### Selection of crystals of space group P-3m1 that contain tellurium by elastic constant C11

Which of 12 crystals of space group P-3m1 that contain tellurium has an elastic constant C11 of 63.0 GPa, within a tolerance of 3.0 GPa? To answer this, the elastic constant C11 is computed for each candidate in turn with PET-OMAD-S in UPET.

Earlier calculations provide the mean nearest-neighbour distance of each candidate, as listed in the following table.

```json
[
  {"candidate": "KLiCu2Te2", "mean nearest-neighbour distance (Å)": 2.781},
  {"candidate": "Sn3TeSe2", "mean nearest-neighbour distance (Å)": 3.006},
  {"candidate": "NbBiTe2", "mean nearest-neighbour distance (Å)": 2.965},
  {"candidate": "W2TeO9", "mean nearest-neighbour distance (Å)": 1.899},
  {"candidate": "ScNbTe2", "mean nearest-neighbour distance (Å)": 2.835},
  {"candidate": "CdPb2Te3", "mean nearest-neighbour distance (Å)": 3.113},
  {"candidate": "HgPb2Te3", "mean nearest-neighbour distance (Å)": 3.122},
  {"candidate": "Sr2CaTe3", "mean nearest-neighbour distance (Å)": 3.232},
  {"candidate": "Sn3Te2S", "mean nearest-neighbour distance (Å)": 3.014},
  {"candidate": "Pb3Te2S", "mean nearest-neighbour distance (Å)": 3.098},
  {"candidate": "Ge3Te2S", "mean nearest-neighbour distance (Å)": 2.828},
  {"candidate": "Cd3TeSe2", "mean nearest-neighbour distance (Å)": 2.852}
]
```

The choice of candidates rests on earlier findings for crystals of space group P-3m1 that contain tellurium, according to which their mean nearest-neighbour distances and elastic constants C11 mostly vary in opposite directions.

The first candidate is Ge3Te2S, and its elastic constant C11 comes out at 95.3 GPa.

Since the value exceeds the target, the search turns to a crystal with a larger mean nearest-neighbour distance, namely NbBiTe2 (2.965 Å). The result is 91.1 GPa.

The value lies above the target. The next candidate is therefore Pb3Te2S, with a larger mean nearest-neighbour distance of 3.098 Å, and its calculation yields 71.2 GPa.

A linear estimate from the last two results puts the target near a mean nearest-neighbour distance of 3.153 Å. Of the candidates still available, HgPb2Te3, at 3.122 Å, is closest, and its calculation yields 50.2 GPa.

As the result is too low, CdPb2Te3 is chosen next, its mean nearest-neighbour distance of 3.113 Å being smaller. It produces 63.7 GPa.

The result matches the target of 63.0 GPa, so this crystal is the one sought, found after five runs.